At which biaxial strain in the (0001) plane does the minimum direct gap of Al2GaInO6 (P-3m1) come to 2.51 eV, within 0.01 eV? Calculations with PBE in VASP 6.6.1 are used to answer this. Calculations are available only at the following settings: -0.8, 0, +0.8 and +1.6 %.

Run 1 is made at -0.8 % and gives 2.71 eV. The first run used the extreme setting at one end of the available range, and its value was already too high. Only settings on one side of it could therefore bring the value down, and the next run used 0 %, which gave 2.61 eV. A linear estimate based on the last two runs points to about +0.80 %, and the nearest available setting, +0.8 %, yields 2.51 eV. The deviation from the target is within the tolerance. The search therefore ends.

The following table summarizes every run described in the text, in the sequence in which it was performed.

| strain (%) | minimum direct gap (eV) |
|---|---|
| -0.8 | 2.71 |
| 0 | 2.61 |
| 0.8 | 2.51 |